Crystals that contain titanium with a prescribed mean nearest-neighbour distance

Which of the 10 crystals that contain titanium has a mean nearest-neighbour distance of 2.11 Å, within 0.03 Å, is found by calculating candidates in turn with LDA in CP2K. The following table lists the mean atomic mass of the candidates, which is known beforehand.

```
candidate          mean atomic mass (u)
ZrTi2N3 (C2/c)                    38.16
TiC (P6_3/mmc)                    29.94
ZrTiSi3Ge (C2)                    49.33
Ti5NiSiPbB (Pm)                   60.46
TiSb (NiAs type)                  84.81
TiBr2 (CdI2 type)                 69.22
Ti2SiGe (Pmmm)                    49.11
TiO2 (P6_3/mmc)                   26.62
Ti4GeC2 (R3m)                     41.16
ZrTiSn2Te8 (P2/m)                116.44
```

Earlier results for crystals that contain titanium show that those with a higher mean atomic mass mostly have a larger mean nearest-neighbour distance. This guides the choice of the next candidate.

The search begins with ZrTiSn2Te8, which gives 2.82 Å. Since the value exceeds the target, we move to a lower mean atomic mass and take Ti5NiSiPbB, whose mean atomic mass is 60.46 u. The result is 2.39 Å. The last result is too high, so the next candidate has a lower mean atomic mass: ZrTi2N3, with 38.16 u. It gives 2.10 Å. This is the crystal that was looked for. The search took three runs.